Search over pressure for a target linear thermal expansion coefficient at 300 K of LiCoO2 (R-3m)

This search looks for the pressure at which LiCoO2 (R-3m) reaches a linear thermal expansion coefficient at 300 K of 11.1 ×10⁻⁶/K, within 0.2 ×10⁻⁶/K. I ran the calculations with PBEsol in Quantum ESPRESSO. Calculations can be carried out at 0, 5, 10 and 15 GPa and at no other setting.

Starting point: 15 GPa, result 7.2 ×10⁻⁶/K. Because the first result was too low at the extreme setting, only one side of the range is left to search. I took 5 GPa next and obtained 9.2 ×10⁻⁶/K. That moved toward the target but fell short. Going further, to 0 GPa, gave 11.2 ×10⁻⁶/K. The result lies within the tolerance of the target, so no further runs are needed.